# Adjusting pressure to set the lattice parameter a of Co4NiGe (P-6m2)

Calculations with r2SCAN in VASP were used to find the pressure that brings the lattice parameter a of Co4NiGe (P-6m2) to 3.94 Å within 0.01 Å. The computed settings are restricted to 0, 2.5, 5 and 7.5 GPa.

A first run was made at 2.5 GPa. It gives 3.97 Å. Because pressure usually shortens the lattice parameters and the present value is too high, setting 7.5 GPa was taken next. It gave 3.94 Å. The result agrees with the target of 3.94 Å within the tolerance, so no further runs were made.